Which biaxial strain in the (001) plane gives Ti3NbSi4 (Pmmm) a strain normal to the plane of 1.1 %, within 0.2 %? Each run is a PBEsol calculation in VASP. Calculations can be done at -2.4, -1.2, +1.2 and +2.4 % only.

Initial setting -2.4 % gives 2.5 %.

Current value: too high. It is known that a crystal that is stretched in a plane usually gets thinner across it. This points to -1.2 % as the next setting, and it gives 1.2 %.

That lies close enough to the target of 1.1 %, and the search stops here after two runs.